Finding the share of Ce replaced by Hf that gives CeO2 (fluorite) a chosen mean nearest-neighbour distance

The question is which share of Ce replaced by Hf brings the mean nearest-neighbour distance of CeO2 (fluorite) to 2.183 Å, within 0.009 Å. Calculations with PBE in CP2K 2026.2 answer it. The available settings are 0, 25, 50, 75 and 100 %. No others can be run.

First setting: 25 %. Result: 2.272 Å. The result lies above the target. With one point, the trend is unknown. The next run, at 0 %, gives 2.372 Å. A straight line through the last two runs reaches the target near 47 %. The nearest available setting is 50 %. It gives 2.247 Å. Fitting a straight line to the last two points puts the target at about 76 %. The run at 75 %, the nearest option, gives 2.218 Å. The last step helped but fell short. At 100 %, further along, the result is 2.186 Å. This meets the target of 2.183 Å within the tolerance. The search stops after five runs.